Among 10 crystals of three elements, we look for a maximum zone-centre phonon frequency without LO shift of 284 cm⁻¹ within 10 cm⁻¹. Candidates are run one after another with PET-OMAD-S in UPET 0.3.1. The candidates and their known mean atomic masses are as follows.

```json
[
  {"candidate": "HfAlAu2", "structure": "Heusler", "mean atomic mass (u)": 150},
  {"candidate": "AgPd2Sn", "structure": "F-43m", "mean atomic mass (u)": 110},
  {"candidate": "Mo2SbAs", "structure": "P-6m2", "mean atomic mass (u)": 97},
  {"candidate": "AlGa4As5", "structure": "R3m", "mean atomic mass (u)": 68},
  {"candidate": "InBiS2", "structure": "P2_1/m", "mean atomic mass (u)": 97},
  {"candidate": "AlCuRh2", "structure": "P4/mmm", "mean atomic mass (u)": 74},
  {"candidate": "TaNb5N6", "structure": "Cm", "mean atomic mass (u)": 61},
  {"candidate": "TaAl6W", "structure": "C2/m", "mean atomic mass (u)": 66},
  {"candidate": "BaNaSi4", "structure": "P2/m", "mean atomic mass (u)": 45},
  {"candidate": "Ti3W3Si4", "structure": "Amm2", "mean atomic mass (u)": 81}
]
```

Among crystals of three elements, a higher mean atomic mass has mostly gone with a lower maximum zone-centre phonon frequency without LO shift in earlier results, and the search uses this as a guide.

Starting from BaNaSi4, the calculated maximum zone-centre phonon frequency without LO shift is 455 cm⁻¹. The value lies above the target. Next is Ti3W3Si4, whose mean atomic mass of 81 u is higher, and it gives 487 cm⁻¹. Against expectation, Ti3W3Si4 took the value away from the target. Clearly more than mean atomic mass matters here, and the search goes on. With the result too high, we turn to HfAlAu2, which has a higher mean atomic mass (150 u). Result: 201 cm⁻¹. Since the result falls short, the next pick has a lower mean atomic mass: AgPd2Sn at 110 u, yielding 178 cm⁻¹. Contrary to the rule of thumb, AgPd2Sn moved further from the target. Mean atomic mass alone does not decide the outcome, and we carry on. Since the result falls short, the next pick has a lower mean atomic mass: Mo2SbAs at 97 u, yielding 284 cm⁻¹. This crystal is the one sought, so the search ends after five runs.